For SiGeO4 (Cmmm), which biaxial strain in the (001) plane brings the minimum direct gap to 3.2 eV, within 0.1 eV? We calculate it with PBEsol, using the unnamed code. Any run has to use one of -1.5, 0, +1.5 and +3 %. Settings in between are not available.

At +1.5 % the result is 2.9 eV. That is too low. One run does not tell us which way to go, so we try -1.5 % next and get 3.3 eV. That lands within the tolerance around the target 3.2 eV, and we stop. If we interpolate, the exact value 3.2 eV falls at roughly -0.75 %.